# Searching crystals of space group C222 for a crystal with the wanted shear modulus

The question is which of 12 crystals of space group C222 has a shear modulus of 135 GPa, within 4 GPa. I calculate the shear modulus with PET-OMAD-S in UPET, one candidate at a time. From earlier calculations, the candidates have the following values of formation energy.

```
candidate    formation energy (eV/atom)
TiNb2Si6                        −0.6605
AlIn4BBi4P2                      0.1708
Ga6AsP5                         −0.3850
NbV2Si6                         −0.5947
TiTa2Si6                        −0.6139
Ga6SbAsP4                       −0.3108
Al8Cu3Pt                        −0.3108
TiV2Si6                         −0.6059
AlGa2In3Sb6                     −0.0866
Nb8C3N3                         −0.9139
TiTa2NbSi8                      −0.6260
SrCa3Si8                        −0.4256
```

Among crystals of space group C222, a higher formation energy mostly goes with a lower shear modulus, according to earlier results. That guides which candidate I try.

For TiV2Si6, the first candidate, the shear modulus comes out at 122 GPa.

Since the result lies below the target, I pick TiNb2Si6, whose formation energy is lower at −0.6605 eV/atom. It gives 112 GPa.

With TiNb2Si6, the result gets worse instead of better, so the formation energy does not settle everything. Since the result lies below the target, I pick Nb8C3N3, whose formation energy is lower at −0.9139 eV/atom. It gives 133 GPa.

It falls within the tolerance, so this crystal is the one, found after three runs.